### Setting the share of Al replaced by Co to reach a chosen lattice parameter a in AlN (zinc blende)

We want to find the share of Al replaced by Co at which the lattice parameter a of AlN (zinc blende) reaches 4.4058 Å, within 0.0009 Å. We answer this with calculations using BEEF-vdW in VASP. Only the following settings are possible for the runs: 0, 3.7, 6.25 and 12.5 %.

The first result, at 12.5 %, is 4.4180 Å.
The search started at one end of the range, and the result was too high. That leaves only the settings on one side. I chose 6.25 % for the next run. The result was 4.4111 Å.
Fitting a straight line to the last two runs, we expect the target at about 1.4 %. We run at 0 %, as close as we can get. The result is 4.4034 Å.
We draw a straight line through the last two results. It meets the target at about 1.9 %. So we run at 3.7 %, the closest available setting, and get 4.4079 Å.
The search ends without a match. The target is 4.4058 Å. The results for 0 % and 3.7 % lie on either side of it, but neither is close enough. The best is 3.7 %, which gave 4.4079 Å. Linear interpolation puts the target at about 2.0 %.